### Search among crystals that contain tin for a wanted band gap

Which of 10 crystals that contain tin has a band gap of 0.5 eV, within 0.1 eV? To answer this, the band gap was calculated for one candidate at a time with HSE06 in the unnamed plane-wave code.

Listed below is the mean nearest-neighbour distance for each candidate, as known from earlier calculations.

```
candidate               mean nearest-neighbour distance (Å)
Cu2AgSn (Amm2)                                       2.7414
SnTe (R3m)                                           3.0574
Ba3Ti2SnO9 (P-3m1)                                   2.1530
Zn2Sn (antifluorite)                                 2.7766
Sn4C3O (R-3m)                                        2.3407
Mg2GeSnSe6 (R3)                                      2.5915
SiGeSn2O8 (I-4m2)                                    1.7486
CoAuSn4 (P4/mmm)                                     2.7239
RuSn2 (I4/mcm)                                       2.7707
SiGe2SnC4 (I2_12_12_1)                               1.9586
```

For crystals that contain tin, earlier results indicate that the band gap is mostly smaller where the mean nearest-neighbour distance is larger. This relation was used to choose candidates. The first candidate is Ba3Ti2SnO9, with a calculated band gap of 4.1 eV. As the value is above the target, SnTe is chosen next for its larger mean nearest-neighbour distance of 3.0574 Å, and it gives 0.5 eV. This crystal is therefore the one sought, and the search ends here.